The aim is to find the strain along [111] under uniaxial stress that gives ZnSe (zinc blende) a transverse strain of -0.49 %, to within 0.05 %. We run calculations with PBEsol in Quantum ESPRESSO to find it. Only the following settings are possible for the runs: -2, -1, +1 and +2 %.

The first result, at -2 %, is 0.52 %. The result was too high, so the setting had to change. From physics, a crystal that is stretched in one direction usually shrinks across it. This points to +1 %, which gave -0.25 %. From the last two runs, a straight line puts the target near +1.9 %. We use +2 %, which is nearest. This gives -0.47 %. This is within the tolerance, and the search is finished.